**Finding the biaxial strain in the (010) plane that gives ZnCd2C3N6 (C2/m) a wanted mean nearest-neighbour distance**

The question is which biaxial strain in the (010) plane gives ZnCd2C3N6 (C2/m) a mean nearest-neighbour distance of 1.506 Å, to within 0.001 Å, and it is answered by optB88-vdW calculations in CP2K 2026.2. Calculations are available only at -1, 0, +1 and +2 %, so the answer has to be chosen from among these settings.

The first run, at 0 %, gives 1.512 Å. We know that stretching a crystal usually moves its atoms apart. With the value so far too high, this tells us to continue with −1 %, and that run yields 1.505 Å. Since this lies within the tolerance of the target value, we stop here, having made two runs in total.